Which biaxial strain in the (0001) plane brings the in-plane stress of SiC4 (R3m) to 6.693 GPa, within 1.000 GPa, can be answered with PBE calculations in VASP, and that is what was done here. The choice is restricted to -2, -1, +1 and +2 %, since those are the only settings at which runs can be made.

At -1 %, the first result is -7.758 GPa. Because more stretching needs more tensile stress, a result that is too low points toward +2 %. Running that setting gives 13.248 GPa. From a straight line through the last two runs, the target should be met at around +1.1 %. The closest setting is +1 %, and it gives 6.867 GPa. The result is within the tolerance, which ends the search after three runs.